The question considered here is at which biaxial strain in the (0001) plane the volume per atom of Sc4AlN5 (R-3m) reaches 11.16 Å³, to within 0.03 Å³. It is answered by calculations with r2SCAN in VASP 6.6.1. The available settings are restricted to -1, 0, +1 and +2 %, and no intermediate values can be computed.

A first calculation at 0 % yields 10.82 Å³. At this stage the result is too low. It is known that stretching a crystal usually gives it more volume, and the search therefore moves to +1 %, where the value is 11.00 Å³. A straight line through the last two runs reaches the target at about +1.9 %. The nearest available setting is +2 %, which gives 11.17 Å³. The result is thus close enough to the target, and the search is complete after three runs.